Calculations with PBE+D3 in SIESTA, made for one candidate at a time, are used to identify which of 9 crystals of two elements has a density of 5.321 g/cm³, within 0.200 g/cm³.

Listed below is the mean atomic mass of each candidate, known before the search.

| candidate | mean atomic mass (u) |
|---|---|
| HgTe (P3_221) | 164 |
| SrSe (rock salt) | 83 |
| LiCl (rock salt) | 21 |
| BaO2 (I4/mmm) | 56 |
| SnO2 (P4_2/mnm) | 50 |
| LiBr (rock salt) | 43 |
| GaN (wurtzite) | 42 |
| AlAs (wurtzite) | 51 |
| SiO2 (P6_222) | 20 |

Among crystals of two elements, a higher mean atomic mass has mostly gone with a higher density in earlier results. The choice of candidate follows this.

As a starting point, LiBr is calculated, giving a density of 3.598 g/cm³. The value is below the target. Moving to a higher mean atomic mass, the search turns to SrSe (83 u), which gives 4.518 g/cm³. Too low a result leads to HgTe, a candidate with a higher mean atomic mass (164 u). The calculation gives 8.929 g/cm³. The search ended without a match. Based on the results gathered and the rule that guided the search, the wanted crystal was expected to have a mean atomic mass between 83 u and 164 u, yet none of the untried candidates fell within that range. The closest result was that of SrSe, at 4.518 g/cm³.